The question here is at which pressure the mean nearest-neighbour distance of AlAuTeSe (Pmm2) reaches 2.6257 Å, within 0.0020 Å, and we answer it with PBE+D3(BJ) calculations in VASP 6.6.1. Now, runs can be done at 0, 2, 4, 6 and 8 GPa, but not at any other setting.

Beginning at 0 GPa, the result is 2.6512 Å.

The value so far is too high, and since pressure usually brings the atoms closer together, the next setting to try is 4 GPa, which gives 2.6294 Å.

Since the last step went the right way without reaching the target, 6 GPa is next, and it gives 2.6197 Å.

Here the search ends without a setting that works. The target of 2.6257 Å lies between the results for 4 GPa and 6 GPa, which are neighbours among the available settings, but neither result is within the tolerance. The closer of the two is 4 GPa, with 2.6294 Å, and a straight line between the two results would reach the target at about 4.8 GPa.